This search looked for the strain along [0001] under uniaxial stress at which InP (wurtzite) had a density of 4.62 g/cm³, within 0.01 g/cm³. All runs used r2SCAN in the unnamed code. Only the settings 0, +1.5, +3 and +4.5 % were accessible to the calculations.

Starting at 0 %, the calculation returned 4.70 g/cm³. Because stretching a crystal usually lowers its density, a value that was too high pointed towards +1.5 %. The run at +1.5 % gave 4.66 g/cm³. Drawing a straight line through the last two results gave about +3.0 % for the target. The run at +3 %, the nearest possible setting, gave 4.62 g/cm³. This met the requirement, and no further runs were made.